I searched 9 crystals that contain hafnium for a formation energy of -0.52 eV/atom, allowing 0.06 eV/atom either way, calculating one candidate at a time with PET-MAD-S 1.6 in UPET.

For reference, this table shows the volume per atom of each candidate from earlier calculations.

```
candidate            volume per atom (Å³)
Hf2TiMoSi4 (Pmmm)                   15.85
Zr3HfTiN5 (Imm2)                    11.58
Zr4HfCN4 (R3m)                      12.27
ZrHf2TiSi4 (Pm)                     16.63
Zr3Hf2Ti3Si8 (Pmm2)                 16.87
Hf3Si3N8 (Imm2)                     11.12
Zr2HfCN2 (P-3m1)                    12.37
HfZn3Ga3 (R-3m)                     17.82
SrHfCu2Sb4 (P4mm)                   23.02
```

In my earlier results for crystals that contain hafnium, those with a larger volume per atom mostly also have a higher formation energy. I used this to guide the choice, but only within crystals that contain hafnium. The search began with ZrHf2TiSi4, which gave a formation energy of -0.86 eV/atom. The result was below the target, so the next run was HfZn3Ga3, with its larger volume per atom of 17.82 Å³. It gave -0.18 eV/atom. A straight line through the last two results puts the target at a volume per atom of about 17.22 Å³. Of the candidates left, Zr3Hf2Ti3Si8 comes nearest with 16.87 Å³, and it gave -0.52 eV/atom. With this result within the tolerance, the search is over after three runs, and this is the crystal I was after.